We sought the share of S replaced by Se at which the entropy at 298 K of LaS (rock salt) reached 32.76 J/(K·mol of atoms) to within 0.30 J/(K·mol of atoms), using PBEsol calculations in VASP 6.6.1. Only the settings 0, 25, 50, 75 and 100 % were accessible to the calculations.

The search began at 75 %, with a result of 38.30 J/(K·mol of atoms). As the value was too high and the direction unclear, we made a second run at 50 %. The result was 36.54 J/(K·mol of atoms). Moving further in the same direction, we ran at 25 % and obtained 34.78 J/(K·mol of atoms). The last step went the right way but not far enough, so the next run was at 0 %. It gave 32.95 J/(K·mol of atoms). It was within the tolerance, so the search stopped there.